The band gap across crystals that contain gallium: a search for a set value

The task is to find which of 10 crystals that contain gallium has a band gap of 2.3 eV, within 0.1 eV. The band gap is calculated for one candidate at a time with r2SCAN in GPAW 26.7.0. The formation energy of each candidate is known from earlier calculations and is listed below.

| candidate | structure | formation energy (eV/atom) |
|---|---|---|
| AlGaTeS2 | Imm2 | -0.884 |
| Al3GaSbAs3 | Pm | -0.485 |
| GaCu6Sb | Pmm2 | 0.000 |
| Ti6GaSb | P-6m2 | -0.368 |
| YGaSb2 | P3m1 | -0.412 |
| ScGaInN3 | P3m1 | -0.726 |
| Ga2InSb3 | I-4m2 | -0.231 |
| Ta3Ga | Pm-3n | -0.120 |
| GaN | wurtzite | -0.613 |
| AlGaBi4Sb6 | Pm | 0.037 |

Earlier results for crystals that contain gallium show that those with a higher formation energy mostly have a smaller band gap. This guides the choice of candidates. The search begins with Al3GaSbAs3, which gives 1.1 eV. As the result lies below the target, AlGaTeS2 is chosen next for its lower formation energy of -0.884 eV/atom. It yields 2.4 eV. With this result the target of 2.3 eV is met within the tolerance, and the search among the crystals ends here.